**Exercise: screening crystals that contain tantalum for a chosen density**

In this exercise I search 10 crystals that contain tantalum for a density of 8.6 g/cm³, within 0.3 g/cm³, calculating one candidate at a time with r2SCAN in the unnamed code.

For each candidate I already have the mean atomic mass, shown in the table below.

```
candidate   structure  mean atomic mass (u)
TaMnZn           Ama2                100.42
Mg2TaO3          Immm                 46.26
TaNb3PN3           Pm                 66.58
TaWMo2As4        Pmm2                107.05
Sc2TaNbO8         I-4                 40.98
TaVO5            I4mm                 44.56
TiTaNb2C2        P3m1                 73.11
ScTa2NbRe2         Cm                145.36
LaTaO4          P-4m2                 63.98
TaN         NiAs type                 97.48
```

Earlier results for crystals that contain tantalum show that those with a higher mean atomic mass mostly have a higher density. I use this to choose the next candidate.

The first candidate is TaN, and its density comes out as 15.3 g/cm³. I need a lower value, so I go to a crystal with a lower mean atomic mass. For TaVO5, with 44.56 u, I get 4.4 g/cm³. From a linear estimate through the last two results, I expect the target near a mean atomic mass of 64.95 u. The closest remaining candidate is LaTaO4, at 63.98 u. It yields 8.5 g/cm³. So this crystal is the one I wanted, and I stop here.